## Picking out a crystal of wanted maximum atomic spin moment from films that contain iron

Target: a maximum atomic spin moment of 2.08 μB, within 0.03 μB, from a pool of 12 films that contain iron. Each run covers one candidate, using LDA in VASP. Before these calculations, the crystal structures were relaxed with PBEsol.

For each candidate, the density of states near the Fermi level from earlier calculations is as follows.

| candidate | crystal structure | film | DOS within 0.2 eV of the Fermi level (states/eV per atom) |
|---|---|---|---|
| Fe2B(101) | I4/mcm | 8.0 Å | 0.938 |
| GaFe3(110) | Fm-3m | 8.0 Å | 0.983 |
| Al3Fe4(001) | – | 10 Å, Al at the surface | 0.844 |
| Fe2CoNi(110) | P4/mmm | 4.1 Å | 0.939 |
| Fe3Si(110) | Fm-3m | 3.9 Å | 1.189 |
| RbFeS2(001) | C2/c | 7.2 Å | 0.683 |
| Fe2Ni(110) | Cmme | 5.8 Å | 1.367 |
| Fe3Sn(0001) | P6_3/mmc | 8.5 Å | 0.764 |
| AlGa2Fe4(001) | – | 10 Å, Ga at the surface | 0.788 |
| FeNi2(110) | I4/mmm | 8.7 Å | 1.110 |
| AlIn2Fe4(001) | – | 10 Å, In at the surface | 0.946 |
| Fe4Co(001) | I4/mmm | 14.1 Å | 1.192 |

Earlier results for films that contain iron show that those with a higher density of states near the Fermi level mostly have a larger maximum atomic spin moment. This guides the choice of candidates.

1. For Fe4Co(001), the first candidate, the result is 2.77 μB.
2. Too high. Moving to a lower density of states near the Fermi level, we try Fe3Sn(0001) (0.764 states/eV per atom) and get 2.23 μB.
3. Above target, so we choose a lower density of states near the Fermi level. RbFeS2(001) (0.683 states/eV per atom) gives 2.08 μB.

With this result, the crystal that was looked for is found after three runs.